The task is to find, among 13 crystals of space group Imm2, one with a maximum zone-centre phonon frequency without LO shift of 289.7 cm⁻¹ within 20.0 cm⁻¹. Candidates are calculated one by one with PET-MAD-S 1.6 in UPET 0.3.1. From earlier calculations, the candidates have the following values of bulk modulus:

| candidate | bulk modulus (GPa) |
|---|---|
| GaIn4Sb3N2 | 66 |
| TaNbVC3 | 235 |
| TiTaS2 | 157 |
| Zn2BeS3 | 81 |
| Ga2In3As5 | 57 |
| WSnTe2S2 | 30 |
| Mg3Te2Se | 39 |
| Al3SbAsP | 64 |
| Al2Ga3As3N2 | 96 |
| Cu2GeSe2S | 69 |
| Au2SnSe3 | 39 |
| AlGaInP3 | 74 |
| BaGe6N8 | 123 |

Among crystals of space group Imm2, a higher bulk modulus has mostly gone with a higher maximum zone-centre phonon frequency without LO shift in earlier results, and the search uses this as a guide. First comes Al3SbAsP. Its maximum zone-centre phonon frequency without LO shift is 401.4 cm⁻¹. Too high, so the search moves to a lower bulk modulus. The choice is Mg3Te2Se, with 39 GPa, which gives 285.8 cm⁻¹. This is the crystal that was looked for, and the search stops here.